Using revPBE+D3(BJ) in VASP, we calculate the band gap of 11 crystals that contain gallium one by one until one reaches 1.70 eV, within 0.09 eV. The crystal structures were relaxed beforehand with PBEsol, a different method from the one used for the values here. For all candidates the mean atomic mass is known beforehand. The table below gives it.

```json
[
  {"candidate": "Al2Ga5InP8 (I-4)", "mean atomic mass (u)": 47.8},
  {"candidate": "Ga2O3 (C2/m)", "mean atomic mass (u)": 37.5},
  {"candidate": "AlGa2As3 (Pm)", "mean atomic mass (u)": 65.2},
  {"candidate": "AlGa2N3 (Pm)", "mean atomic mass (u)": 34.7},
  {"candidate": "AlGa4As5 (Imm2)", "mean atomic mass (u)": 68.0},
  {"candidate": "GaInN2 (P3m1)", "mean atomic mass (u)": 53.1},
  {"candidate": "LiLaGa6 (P4/mmm)", "mean atomic mass (u)": 70.5},
  {"candidate": "GaInP2 (P3m1)", "mean atomic mass (u)": 61.6},
  {"candidate": "GaInO3 (C2/m)", "mean atomic mass (u)": 46.5},
  {"candidate": "Ga4Sn3Pb (I-42m)", "mean atomic mass (u)": 105.3},
  {"candidate": "LiLaGa3In3 (P-4m2)", "mean atomic mass (u)": 87.4}
]
```

Within crystals that contain gallium, the band gap has mostly been smaller where the mean atomic mass is higher, according to earlier results. This rule, limited to crystals that contain gallium, steers the choice of candidates. First calculated is GaInN2, and the result is 0.40 eV. The value is too low. A lower mean atomic mass should help, so AlGa2N3 (34.7 u) is next. Its result is 2.44 eV. A linear estimate through the last two results gives a mean atomic mass of about 41.4 u. Next is Ga2O3, with 37.5 u, the closest among the remaining candidates. The result is 2.37 eV. Because this is too high, we try Al2Ga5InP8, which has a higher mean atomic mass (47.8 u), and obtain 1.68 eV. This crystal is the one that was looked for, so the search ends here.